## Adjusting the biaxial strain in the (100) plane to reach a target volume per atom in SnO2 (rutile)

A value of the biaxial strain in the (100) plane is looked for at which the volume per atom of SnO2 (rutile) lies within 0.020 Å³ of 12.029 Å³. The calculations are done in VASP with r2SCAN-L. For this question, the settings at which runs can be carried out are -3.6, -2.4, -1.2 and 0 %, and no others.

The search is started at −1.2 %, where 12.145 Å³ is obtained.
The result obtained so far is too high. This can be corrected by using the fact that stretching a crystal usually gives it more volume. On that basis −2.4 % is chosen, giving 12.037 Å³.
The target is therefore met within the tolerance, and the search ends here after two runs.